The question is which pressure brings the band gap of Ti3Bi4O12 (I4/mmm) to 1.78 eV, within 0.02 eV. It is answered by LDA+U calculations carried out with SIESTA. The crystal structures had been relaxed with r2SCAN before these calculations. Runs are available at 0, 2.5, 5 and 7.5 GPa and at no intermediate or further settings.

The first run, at 0 GPa, gives 1.37 eV. The first run used a setting at one end of the available range, and the result was too low. Only settings on one side are therefore left, and 2.5 GPa was run next. It gave 1.52 eV.

Drawing a straight line through the last two points puts the target near 6.8 GPa. The run at 7.5 GPa, the nearest available setting, gives 1.78 eV. This is within the tolerance, so the search ends after three runs.